This search asks which strain along [001] under uniaxial stress gives As2H2C9S2Cl2 (P-1) a volume per atom of 15.880 Å³, with a tolerance of 0.004 Å³. The answer comes from a series of calculations with rVV10 in the unnamed code. Only -3, -1.5, 0, +1.5 and +3 % are available as settings for the runs, and any answer must be chosen from among them.

Our first calculation, at -1.5 %, yields 15.834 Å³.

Because the current value is too low, we need to push it the other way. Here a basic physical fact helps: stretching a crystal usually gives it more volume. Following it, we choose +1.5 % and obtain 15.882 Å³.

The run at +1.5 % gives 15.882 Å³, which meets the target, and the search ends here after two runs.